A crystal with a Debye temperature of 500.2 K, within 10.0 K, is sought among 16 crystals that contain aluminium. One candidate at a time is calculated with MACE-MPA-0 in MACE. The candidates and their known mean atomic masses are listed below.

| candidate | mean atomic mass (u) |
|---|---|
| AlGaInAs3 (P3m1) | 73 |
| AlGa3In2As5P (Cm) | 73 |
| LaAl7Au3 (R-3c) | 84 |
| AlIn3Sb3N (P3m1) | 94 |
| AlPt3 (Cu3Au type) | 153 |
| MgZn5Al3GaO12 (Cm) | 32 |
| Al2In3P5 (R3m) | 55 |
| Al8AsP7 (R3) | 32 |
| Al6Sb5As (Cm) | 70 |
| ZrAlCu2 (Heusler) | 61 |
| Al4SbAs2P (I-4) | 51 |
| Al4NiCu (C2/m) | 38 |
| AlGa2InBi2As2 (Pm) | 106 |
| Al3In2CuO8 (Cm) | 36 |
| Mg3AlGaO6 (R3m) | 24 |
| Al5AsP3N (R3m) | 32 |

The choice of candidates is guided by earlier results for crystals that contain aluminium. In these, the Debye temperature is mostly lower when the mean atomic mass is higher.

Starting with Al2In3P5, the result is 347.8 K. This result is too low, so the next candidate should have a lower mean atomic mass. It is Mg3AlGaO6, with a mean atomic mass of 24 u, and gives 515.8 K. Since the value is too high, MgZn5Al3GaO12 is taken next for its higher mean atomic mass of 32 u. The result is 498.4 K. The result agrees with the target of 500.2 K within the tolerance. This crystal is the one looked for.